Screening crystals that contain gallium by maximum zone-centre phonon frequency without LO shift

Which of 10 crystals that contain gallium has a maximum zone-centre phonon frequency without LO shift of 811.0 cm⁻¹, within 10.0 cm⁻¹? The maximum zone-centre phonon frequency without LO shift is calculated for one candidate at a time with MACE-MPA-0 in MACE. From earlier calculations, the bulk modulus of every candidate is already known:

| candidate | structure | bulk modulus (GPa) |
|---|---|---|
| YAl6GaN8 | C2/m | 220 |
| Y5GaN6 | P-6m2 | 110 |
| GaInCuO4 | Imma | 122 |
| Al2GaBAs4 | Pmm2 | 76 |
| Ga3Fe3N4Cl4 | Imm2 | 81 |
| AlGaSbAs | Pmm2 | 56 |
| Ti2AlGa | Cmmm | 124 |
| Ga4BSb2As3 | R3m | 63 |
| AlGaSbP | Pmm2 | 66 |
| LuGaPb | Imma | 38 |

Among crystals that contain gallium, a higher bulk modulus mostly goes with a higher maximum zone-centre phonon frequency without LO shift, as earlier results show. We use this to choose among the candidates.

The first calculation is for Y5GaN6 and gives 604.4 cm⁻¹.

To raise the result, we choose a higher bulk modulus. The candidate Ti2AlGa (124 GPa) gives 307.1 cm⁻¹.

Against the expected tendency, Ti2AlGa moved the result away from the target. The bulk modulus alone does not determine the outcome. The search goes on. To raise the result, we choose a higher bulk modulus. The candidate YAl6GaN8 (220 GPa) gives 804.7 cm⁻¹.

This matches the target of 811.0 cm⁻¹ within the tolerance, so this crystal is the one we are looking for.